# Reaching a target lattice parameter a in ZrTiGe2O6 (P4/mmm) by varying the pressure

The question: at which pressure does the lattice parameter a of ZrTiGe2O6 (P4/mmm) reach 3.9798 Å, within 0.0030 Å? Calculations with PBE in GPAW 26.7.0 answer it. Only the settings 0, 2, 4, 6 and 8 GPa are open to us.

The first run, at 8 GPa, gives 3.9664 Å. At this point the value is too low. A known fact helps here: pressure usually shortens the lattice parameters. It points the search toward 4 GPa. The value for 4 GPa is 3.9949 Å. Draw a straight line through the last two results. It meets the target near 6.1 GPa. We run the nearest setting, 6 GPa, and get 3.9803 Å. The target was 3.9798 Å. This result lies within the tolerance, so we stop after three runs.